## The lattice parameter c of Ca3TaBiO7 (I4mm) as a function of pressure

The aim here is to find the pressure at which the lattice parameter c of Ca3TaBiO7 (I4mm) reaches 25.608 Å, within 0.030 Å. The calculations use PET-MAD-S 1.6+D3(BJ) in UPET. Only the settings 0, 0.5, 1 and 2 GPa were available for the calculations.

Starting with 0.5 GPa, we get 25.689 Å. The value so far is too high. Since pressure usually shortens the lattice parameters, the next setting should lie on the side that corrects this, so we try 1 GPa, which gives 25.518 Å. The results for 0.5 GPa and 1 GPa, two neighbouring settings, bracket the target of 25.608 Å, but each lies outside the tolerance. The nearest is the one for 0.5 GPa, which gives 25.689 Å. A straight line between the two results crosses the target at about 0.74 GPa.